# Identifying a crystal with a prescribed band gap among crystals that contain caesium

The goal was to identify which of 13 crystals that contain caesium has a band gap of 2.613 eV to within 0.200 eV. For this purpose, the band gap was calculated with HSE06 in Quantum ESPRESSO, one candidate after another. The structures entering the calculations were taken from an earlier relaxation with PBEsol.

As a guide to the search, the table below lists the mean atomic mass of each candidate, which is already known.

| candidate | structure | mean atomic mass (u) |
|---|---|---|
| CsRb3Cl4 | Pm-3m | 66 |
| Cs2O | rutile | 94 |
| CsHgBr3 | P6_3mc | 115 |
| CsBr | rock salt | 106 |
| CsCaF3 | cubic perovskite | 46 |
| Cs2LiLaCl6 | Fm-3m | 62 |
| CsRbNaYCl6 | F-43m | 54 |
| CsLiCl2 | P4/nmm | 53 |
| CsCl | zinc blende | 84 |
| CsI3 | Pnma | 128 |
| Cs2PdF6 | Fm-3m | 54 |
| CsCl | rock salt | 84 |
| CsAgCl2 | P4/nmm | 78 |

Among crystals that contain caesium, earlier results indicate that a higher mean atomic mass is mostly accompanied by a smaller band gap. This relation was used to select the next candidate.

The first candidate, CsCl (zinc blende), gives a band gap of 5.543 eV.

The value exceeds the target, and we therefore selected CsHgBr3, whose mean atomic mass of 115 u is higher. Its calculation gives 2.562 eV.

This candidate is accordingly the crystal in question, which brought the search to an end.